We search 12 crystals of space group P3m1 for one with a transverse speed of sound of 2.61 km/s, within 0.09 km/s. One candidate at a time is calculated with PBEsol in the unnamed code. The following table gives the mean nearest-neighbour distance of the candidates, taken from earlier calculations.

| candidate | mean nearest-neighbour distance (Å) |
|---|---|
| Mg3Te2Se | 2.6757 |
| Ta2VWC2 | 2.1114 |
| Zn2Cd2TeS3 | 2.4382 |
| GaB2SbAs2 | 2.1429 |
| SiGe3Sn2 | 2.5170 |
| MgZnSeS | 2.3829 |
| In6SbAs4P | 2.6322 |
| Cd6Se5S | 2.6033 |
| NbVBC | 1.9687 |
| InB2SbP2 | 2.1524 |
| HfVWC3 | 2.1525 |
| SiPbC2 | 2.0009 |

The choice is guided by earlier results for crystals of space group P3m1. In these, the crystals with a larger mean nearest-neighbour distance mostly have a lower transverse speed of sound. The first candidate is NbVBC. Its transverse speed of sound comes out as 4.86 km/s. The value exceeds the target, so a crystal with a larger mean nearest-neighbour distance comes next. For SiGe3Sn2, with 2.5170 Å, the result is 2.63 km/s. This matches the target of 2.61 km/s within the tolerance, so this crystal is the one we are looking for.